# Setting share of O replaced by Te so that SrO (rock salt) has the wanted mean nearest-neighbour distance

Which share of O replaced by Te gives SrO (rock salt) a mean nearest-neighbour distance of 3.242 Å, within 0.040 Å? Each run is an LDA calculation in ABINIT. The available settings are 0, 25, 50, 75 and 100 %, and no runs can be made at other values.

The first run, at 0 %, gives 2.530 Å.

The first run used a setting at one end of the available range, and its value came out too low. Only settings on one side remain, so the next run uses 50 %. It gives 3.004 Å.

On a straight line through the last two runs, the target falls at about 75 %. The run at 75 %, closest to that, gives 3.151 Å.

Drawing a straight line through the last two results gives about 90 %. 100 % is the nearest setting and yields 3.263 Å.

This meets the target within the tolerance, and no further runs are needed.